Task: among 10 crystals that contain oxygen, find one with an effective hole mass of 2.2 mₑ, within 0.1 mₑ. Each candidate is calculated separately with LDA+U in VASP. The crystal structures were relaxed beforehand with r2SCAN, a different method from the one used for these values.

From earlier calculations, the minimum direct gap is already known for each candidate:

```
candidate,structure,minimum direct gap (eV)
HfTiPb2O6,P4/mmm,1.97
HfTiO4,R-3m,2.41
MgZnO2,R-3m,2.75
HfSiO4,R-3m,1.57
HfGeO4,C2/m,3.83
Mg2TiGeO6,C2/m,2.72
HfSnO4,R-3m,2.70
MgZn2CdO4,R3m,0.67
SrMgO2,Cmcm,3.53
ZrHfO4,R-3m,3.52
```

Earlier results for crystals that contain oxygen show that those with a larger minimum direct gap mostly have a larger effective hole mass, and this guides the choice. As a first candidate, ZrHfO4 gives 0.7 mₑ. With the value below the target, HfGeO4 is chosen for its larger minimum direct gap of 3.83 eV. It yields 2.2 mₑ. Here the search ends, since this is the crystal we wanted.